The task was to identify, among 15 crystals that contain gallium, a crystal with a band gap of 2.604 eV ± 0.090 eV. I calculated candidates one by one using PBEsol in VASP. The mean nearest-neighbour distance of each candidate is known from earlier calculations and is listed below.

| candidate | mean nearest-neighbour distance (Å) |
|---|---|
| CaScGaN2 (R3m) | 2.168 |
| Y2GaN3 (I4/mmm) | 2.183 |
| GaIn3As3N (Pmm2) | 2.415 |
| Mg2GaAgTe4 (I-42m) | 2.686 |
| AlGaInAs2P (Pm) | 2.432 |
| Al5GaN6 (P-6m2) | 1.906 |
| GaInBP3 (Imm2) | 2.231 |
| Ti2Ga (P6_3/mmc) | 2.619 |
| AlGa2SbN4 (P-4m2) | 1.976 |
| LiGa3Tl3Bi (P4mm) | 2.941 |
| Ga3Pt2 (P-3m1) | 2.524 |
| Zn2AlGa2InO8 (C2/m) | 1.971 |
| Al3Ga4As6P (R3m) | 2.433 |
| Ga5Sb4As (Cm) | 2.572 |
| Sr3Ga2Se6 (I4/mmm) | 2.628 |

Among crystals that contain gallium, earlier results indicate that a larger mean nearest-neighbour distance usually comes with a smaller band gap. This tells me which candidate to try. My first calculation was for Ga5Sb4As. It gave 0.000 eV. To bring the value up, I picked Al5GaN6, with a smaller mean nearest-neighbour distance (1.906 Å), and got 2.608 eV. With this result inside the tolerance, I have found the crystal, after two runs.